**Searching crystals that contain tellurium for a specified effective electron mass**

This search looks for a crystal with an effective electron mass of 0.08 mₑ, within 0.02 mₑ, among 12 crystals that contain tellurium. Each candidate is calculated separately with PBE+D3(BJ) as implemented in Quantum ESPRESSO. Earlier calculations give the following values of band gap for the candidates.

```
candidate           band gap (eV)
Li2TeO3 (C2/c)               3.24
Ga2TeSe (P3m1)               0.30
BiSbTeSe2 (R-3m)             0.31
TeSe11 (C2)                  0.34
NaSbTe2 (P3m1)               0.50
BiTeF (P6_3mc)               0.99
Bi2TeSe2 (R-3m)              0.53
Bi3SbTe3S3 (Pm)              0.36
Bi2Sb2Te2Se3S (Cm)           0.48
Bi2Te2ICl (P3m1)             1.00
Sb2Te3 (Pnma)                0.34
Cs2TeBr3Cl3 (Fmm2)           2.13
```

Earlier results show that for crystals that contain tellurium the effective electron mass is mostly larger when the band gap is larger. The choice of candidates follows this trend. The first calculation, for NaSbTe2, gives 0.22 mₑ. The result is too high. The next candidate therefore has a smaller band gap: BiSbTeSe2, at 0.31 eV, which gives 0.11 mₑ. With the value too high, the next choice is Ga2TeSe, whose band gap of 0.30 eV is smaller. The calculation gives 0.09 mₑ. With this result the target of 0.08 mₑ is met within the tolerance, and the search among the crystals ends here.